### Searching crystals of space group Cm that contain phosphorus for a target effective electron mass

Calculations with LDA in GPAW are run on one candidate at a time to find which of 9 crystals of space group Cm that contain phosphorus has an effective electron mass of 0.314 mₑ, within 0.010 mₑ. The crystal structures used here had already been relaxed with r2SCAN before these calculations were run.

Values of the band gap for all candidates, taken from earlier calculations, appear in the following table.

| candidate | band gap (eV) |
|---|---|
| Ga3InAsP3 | 0.783 |
| Al5GaSbAs3P2 | 0.883 |
| Al3Ga3SbAs3P2 | 0.679 |
| Ga4As3P | 0.600 |
| Al8AsP7 | 1.354 |
| Al3In2As4P | 0.821 |
| Al6SbAs3P2 | 1.034 |
| Al2Ga4SbAs3P2 | 0.384 |
| Ga3AsP2 | 0.972 |

For crystals of space group Cm that contain phosphorus, earlier results show that the band gap and the effective electron mass mostly rise together, with a larger band gap usually meaning a larger effective electron mass. This pattern guided which candidates were tried.

A first calculation, for Al3Ga3SbAs3P2, returns 0.169 mₑ. The value falls short, so Al6SbAs3P2 is calculated next, as its band gap of 1.034 eV is larger. This gives 0.209 mₑ. Being below the target, this calls for a larger band gap. The next candidate is therefore Al8AsP7, whose band gap of 1.354 eV leads to 0.311 mₑ. With 0.311 mₑ, Al8AsP7 meets the target of 0.314 mₑ after three runs.